## Choosing the biaxial strain in the (11-20) plane that gives MgCN2 (R-3m) a wanted exciton binding energy

For MgCN2 (R-3m), where does the exciton binding energy hit 1.24 eV, to within 0.01 eV, as we vary the biaxial strain in the (11-20) plane? We find out with HSE06+BSE in VASP 6.6.1. All crystal structures had been relaxed with HSE06 before these calculations were run. We're limited here, because the only settings available for a run are -1.5, -1, -0.5 and 0 %.

Our opening run at 0 % yields 1.40 eV. The first run lay at the limit of the available settings, and its value is too high. Of the settings left, -0.5 % is taken next. The result is 1.34 eV. A straight line through the last two runs reaches the target at about -1.33 %. The nearest setting we can use is -1.5 %, and it gives 1.23 eV. This lands close enough to 1.24 eV, so we are done after three runs.